Finding the strain along [100] under uniaxial stress that gives RbLiSe (P4/nmm) a chosen uniaxial stress

The question is at which strain along [100] under uniaxial stress the uniaxial stress of RbLiSe (P4/nmm) reaches -1.015 GPa, within 0.090 GPa. Calculations with rev-vdW-DF2 in CP2K answer it. Values can be obtained at -2.4, -1.2, +1.2 and +2.4 %, but not in between.

Starting at +2.4 %, the value is 0.870 GPa.
The next run uses +1.2 % and gives 0.450 GPa. This choice follows from the last result, which was too high, and from the fact that more stretching needs more tensile stress.
By a linear estimate from the last two runs, the target lies at about -3.0 %. The next run is at -2.4 %, the closest setting. It gives -0.965 GPa.
This meets the target of -1.015 GPa within the tolerance. The search is complete.